The aim is to find, among 11 crystals that contain zinc, one with an elastic constant C13 of 49.4 GPa to within 2.0 GPa. Each candidate was calculated in turn with PBE+D3(BJ) in CP2K. The table gives the formation energy of each candidate, taken from earlier calculations.

<table>
<tr><th>candidate</th><th>structure</th><th>formation energy (eV/atom)</th></tr>
<tr><td>ZnCd2SeS2</td><td>P3m1</td><td>-0.6759</td></tr>
<tr><td>Zn3TeSe2</td><td>P-3m1</td><td>-0.3573</td></tr>
<tr><td>Zn2SeS</td><td>R3m</td><td>-0.7510</td></tr>
<tr><td>Zn3SeS2</td><td>I-4m2</td><td>-0.8225</td></tr>
<tr><td>ZnHgSe2</td><td>P3m1</td><td>-0.3833</td></tr>
<tr><td>ZnO</td><td>wurtzite</td><td>-1.4288</td></tr>
<tr><td>ZnGeN2</td><td>P-6m2</td><td>0.6461</td></tr>
<tr><td>ZnGeN2</td><td>R3m</td><td>-0.1065</td></tr>
<tr><td>ZnPb3S4</td><td>R-3m</td><td>-0.6143</td></tr>
<tr><td>ZnSiN2</td><td>R3m</td><td>-0.5887</td></tr>
<tr><td>ZnSnO3</td><td>R32</td><td>-1.4563</td></tr>
</table>

Earlier results for crystals that contain zinc suggest that the elastic constant C13 is mostly lower where the formation energy is higher, and the search uses this as a guide.

First up is ZnSnO3: its elastic constant C13 comes out at 92.9 GPa. Too high. A higher formation energy should help, so ZnPb3S4 (-0.6143 eV/atom) comes next, giving 49.9 GPa. So this is the one, and the search is complete after two runs.